This search asks which biaxial strain in the (001) plane gives TiNbV2Si8 (Pmm2) a volume per atom of 13.75 Å³, within 0.03 Å³. The calculations are done with PET-OMat-S in UPET 0.3.1. Runs can be done at -2, -1, 0, +1 and +2 %, but not at any setting in between or beyond.

Our starting point is 0 %, which gives 13.90 Å³. The current result is too high. Given that stretching a crystal usually gives it more volume, the setting -1 % is the sensible next step, and it yields 13.74 Å³. That meets the target of 13.75 Å³. The search is complete after two runs. Interpolation between the runs places exactly 13.75 Å³ at about -0.94 %.